Which of 10 crystals of three elements has a minimum direct gap of 4.141 eV, within 0.100 eV? We calculate the minimum direct gap with PW91 in FLEUR, one candidate at a time. We did not relax the structures with the same method. That step was done with PBEsol. Here is the mean atomic mass of each candidate. These values are already known.

| candidate | structure | mean atomic mass (u) |
|---|---|---|
| Al2InP3 | Imm2 | 43.62 |
| ZrHfSe4 | P-4m2 | 97.60 |
| HfTiO4 | P2_1/m | 48.39 |
| Pb3SeS2 | P-3m1 | 127.45 |
| KNbO3 | Amm2 | 36.00 |
| LaAlO3 | R-3c | 42.78 |
| AlGa2As3 | I-4m2 | 65.20 |
| ScGaN2 | R-3m | 35.67 |
| HfSiC2 | P6_3mc | 57.65 |
| La2SO2 | P-3m1 | 68.38 |

Earlier results for crystals of three elements show that those with a higher mean atomic mass mostly have a smaller minimum direct gap. We use this to guide the choice.

First candidate: Pb3SeS2. Its minimum direct gap is 0.273 eV. Too low. The next candidate should have a lower mean atomic mass. We choose LaAlO3, whose mean atomic mass is 42.78 u, and get 4.090 eV. It meets the target within the tolerance. We have found our crystal.